To find which of 11 crystals of four elements had a band gap of 3.534 eV (tolerance 0.200 eV), I calculated the band gap candidate by candidate using VASP with PBE0. The geometries came from an earlier relaxation with PBEsol.

The table below gives the known mean atomic mass of each candidate.

```
candidate   structure  mean atomic mass (u)
Ti2SnPb3O9     P4/mmm                    65
CaTiSiO5         C2/c                    25
Al2In2Bi3P       Pmm2                   118
Sr2ZrHfO6      P4/mcc                    54
LuNbPb2O6       Fm-3m                    78
BaSrSnO4       Cmc2_1                    58
CaLa2TiO6      P2_1/c                    46
Zn2CdTeSe2       P3m1                    88
ScBiTeO2         I4mm                    83
YSc4InN6         P4mm                    39
Cd2Pb2SeS3       P3m1                   102
```

Among crystals of four elements, earlier results showed mean atomic mass and band gap mostly moving in opposite directions: a higher mean atomic mass usually meant a smaller band gap. This guided the choice.

First I calculated ScBiTeO2. Its band gap was 1.846 eV.

That was too low, so I took a crystal with a lower mean atomic mass next: BaSrSnO4, with a mean atomic mass of 58 u. It gave 5.120 eV.

A straight line through the last two results put the target at a mean atomic mass of about 70 u. Of the crystals left, Ti2SnPb3O9 came nearest (65 u), and it gave 3.665 eV.

That was within the tolerance of the target, so this crystal was the one I was looking for.